Finding the biaxial strain in its plane that gives Li4I2O (single layer) a chosen band gap

The task is to find the biaxial strain in its plane at which the band gap of Li4I2O (single layer) reaches 4.390 eV, within 0.010 eV. We answer this with LDA calculations in PySCF. We did not relax the structures with the same method: that step was done with PBEsol. Only the settings 0, +0.75, +1.5 and +2.25 % can be used for runs.

A first run at +2.25 % yields 4.260 eV. Since the first run already sat at one end of the range and fell short, the search can only continue in one direction. The next run uses +1.5 % and returns 4.325 eV. A linear estimate based on the last two runs points to about +0.75 %. At +0.75 %, the closest setting available, we obtain 4.391 eV. The result is within the tolerance, which ends the search.